This section determines the pressure at which the mean nearest-neighbour distance of BaMoO4 (I4_1/a) reaches 1.886 Å, within 0.002 Å. The question is answered by calculations with LDA in GPAW 26.7.0. Calculations can be performed only at the following settings: 0, 3, 6 and 12 GPa.

An initial calculation at 0 GPa yields 1.904 Å. It is known that pressure usually brings the atoms closer together. As the value at this stage is too high, the search proceeds to 3 GPa, which gives 1.894 Å.

A linear estimate based on the last two results places the target near 5.4 GPa. The run is therefore made at 6 GPa, the closest available setting, and yields 1.886 Å. With this result the target of 1.886 Å is met within the tolerance, and the search is complete.